Which share of O replaced by S gives WMoO4 (single layer) a band gap of 1.51 eV, within 0.03 eV? Calculations with PBEsol+U in VASP will tell us. Here the choice is fixed in advance: a run is possible at 0, 25, 50, 75 and 100 % and at no other setting.

Starting with 0 %, the result is 1.09 eV. Look at where we started: an end of the range, and the value was already too low. Only one direction is left, so we go to 25 %, which gives 1.13 eV. Still short of the target after that step, so the next run goes further, to 75 %. It gives 1.51 eV. So we are within the tolerance of the target and can stop here.